The question is which of 13 crystals that contain bismuth has a band gap of 1.312 eV, within 0.100 eV. The band gap is calculated with LDA in GPAW, one candidate after the other. The crystal structures were relaxed with PBEsol before these calculations.

The table lists the mean atomic mass of each candidate. These values are already known.

| candidate | structure | mean atomic mass (u) |
|---|---|---|
| Ca4Bi2O | I4/mmm | 84.90 |
| Ag2Bi2TeSCl4 | Amm2 | 93.52 |
| Ag5BiS4 | Cmc2_1 | 87.66 |
| Cs2AgBiBr6 | Fm-3m | 106.21 |
| BiPO4 | Cmcm | 50.66 |
| Bi2Sb2Te3Se3 | C2/m | 128.12 |
| NbBi2Te3 | P-3m1 | 148.94 |
| GaBiO3 | R3c | 65.34 |
| AgBiSCl2 | Cmcm | 83.96 |
| Ge2SnPbBi4Te10 | P1 | 143.50 |
| InBi | wurtzite | 161.90 |
| Bi2Sb2P3Br3 | Cm | 99.41 |
| Cu4BiAs3S4 | Pm | 68.01 |

Earlier results for crystals that contain bismuth show that those with a higher mean atomic mass mostly have a smaller band gap. This guides the choice.

Candidate 1 is Ge2SnPbBi4Te10, with a result of 0.157 eV.

Too low. We pick a candidate with a lower mean atomic mass, Cs2AgBiBr6 (106.21 u). The result is 1.008 eV.

The last two results give a linear estimate: a mean atomic mass of about 92.89 u. Of the candidates left, Ag2Bi2TeSCl4 is closest, at 93.52 u. It gives 1.293 eV.

This is the crystal the search looked for.